**Selecting among crystals of space group I-4m2 by effective electron mass**

We screened 13 crystals of space group I-4m2 for an effective electron mass of 0.48 mₑ, within 0.01 mₑ, by calculating one candidate at a time with PBEsol in VASP.

For each candidate, the minimum direct gap had been obtained in earlier calculations. These values are shown below.

<table>
<tr><th>candidate</th><th>minimum direct gap (eV)</th></tr>
<tr><td>Al2Ga3As5</td><td>0.9</td></tr>
<tr><td>Mg7Se2S5</td><td>2.8</td></tr>
<tr><td>Cd5Se4S</td><td>0.5</td></tr>
<tr><td>MgCd2Te2S</td><td>1.1</td></tr>
<tr><td>Al2GaSb2As</td><td>0.4</td></tr>
<tr><td>Al2InB5N8</td><td>3.0</td></tr>
<tr><td>Sc5Al2InN8</td><td>2.3</td></tr>
<tr><td>Si2SnC3</td><td>1.6</td></tr>
<tr><td>ScPbSe2I</td><td>1.1</td></tr>
<tr><td>HfSi2GeO8</td><td>1.6</td></tr>
<tr><td>Zn5TeSe4</td><td>1.0</td></tr>
<tr><td>AlGa4SbAs4</td><td>0.3</td></tr>
<tr><td>Mg5TeSe4</td><td>2.0</td></tr>
</table>

Among crystals of space group I-4m2, a larger minimum direct gap had mostly gone with a larger effective electron mass in earlier results, and this was used to select the next candidate.

First, 0.12 mₑ was obtained for MgCd2Te2S. The value lay below the target, and the search moved to a larger minimum direct gap. The candidate Mg7Se2S5, with a minimum direct gap of 2.8 eV, gave 0.24 mₑ. To raise the result, we selected Al2InB5N8, whose minimum direct gap of 3.0 eV was larger, and obtained 0.48 mₑ. This crystal was accordingly the one sought, and no further candidates were examined after three runs.